The aim was to find the biaxial strain in the (0001) plane at which the band gap of MoSeS (P-6m2) reached 1.33 eV, within 0.03 eV. Calculations with PBE0 in PySCF were used to answer this. The geometries had been relaxed with a different method, PBE+D3(BJ), prior to these calculations. The workflow allowed runs at -2, -1, 0, +1 and +2 % and at no other settings.

Starting at -1 %, the calculated value was 1.99 eV.

As the value exceeded the target and one run could not show the direction, a second run was made at 0 %. It returned 1.76 eV.

The last two runs, joined by a straight line, pointed to about +1.9 %. At +2 %, the closest available setting, the result was 1.34 eV.

The result lay close enough to the target of 1.33 eV, so the search stopped here.